Setting the uniaxial stress of AlGa5N6 (P31m) by varying the strain along [11-20] under uniaxial stress

Sought: the strain along [11-20] under uniaxial stress that brings the uniaxial stress of AlGa5N6 (P31m) to 3.222 GPa, within 0.600 GPa. Each run uses PBE in VASP 6.6.1. The choice is limited to -2, -1, +1 and +2 %, since calculations are possible at these settings and at no others.

First, +2 %: the run gives 5.615 GPa. It is known that more stretching needs more tensile stress. Because the current value is too high, the next run used +1 % and obtained 2.822 GPa. This is within the tolerance. The search is complete after two runs.